**The strain along [001] under uniaxial stress needed for a set volume per atom of Mg3Zn4CdO8 (Pm)**

At which strain along [001] under uniaxial stress does the volume per atom of Mg3Zn4CdO8 (Pm) reach 12.36 Å³, within 0.01 Å³? Answered by PBEsol calculations in VASP 6.6.1. Runs are possible only at -2, -1, 0, +1 and +2 %.

Beginning at −2 %: 12.27 Å³.
The value is too low. Since stretching a crystal usually gives it more volume, the next setting is −1 %, which gives 12.32 Å³.
By a linear estimate the target lies at about −0.2 %. Next run at 0 %, the nearest setting: 12.36 Å³.
The target of 12.36 Å³ is met within tolerance, so the search stops here.